Locating the strain along [010] under uniaxial stress at which Si5GeN8 (Pm) attains a prescribed minimum direct gap

This section follows a search for the strain along [010] under uniaxial stress that gives Si5GeN8 (Pm) a minimum direct gap of 3.924 eV, within 0.010 eV, the minimum direct gap being calculated with PBEsol in VASP. It should be kept in mind that the available settings are restricted to -1, 0, +1 and +2 %, and no calculation can be performed between or beyond them.

The first run, at 0 %, gives 4.148 eV. This is too high, and since a single run does not show which way to go, a second run is made at +2 %. It gives 3.925 eV. With this value inside the tolerance, the search comes to an end.